Goal: the strain along [110] under uniaxial stress at which the density of Hf4ZnSi (I422) reaches 12.091 g/cm³, within 0.009 g/cm³. Calculations use PET-OMAD-S in UPET. The choice is limited to -2, -1, 0, +1 and +2 %. Runs at other settings are not possible.

The first run is at +1 %. It gives 12.002 g/cm³. Current value: too low. Since stretching a crystal usually lowers its density, the search moves toward 0 %. The run at 0 % gives 12.052 g/cm³. By a straight line through the last two results, the target lies near -0.8 %. -1 % is the closest setting available. It yields 12.096 g/cm³. The target was 12.091 g/cm³. This result is within the tolerance. No further runs are needed.